The goal is the strain along [0001] under uniaxial stress that brings the uniaxial stress of GaInAsN (R3m) to 2.83 GPa, within 0.30 GPa. We calculate with PBE in SIESTA. For this question, the data set offers runs at -2, -1, +1 and +2 % and nowhere else.

The search begins at -2 %, which gives -2.84 GPa. Because the value is too low and more stretching needs more tensile stress, the search chooses +1 % next. That run returns 1.33 GPa.

The last two runs, joined by a straight line, point to about +2.1 %. The closest available setting, +2 %, gives 2.66 GPa. With this result inside the tolerance, the search is complete.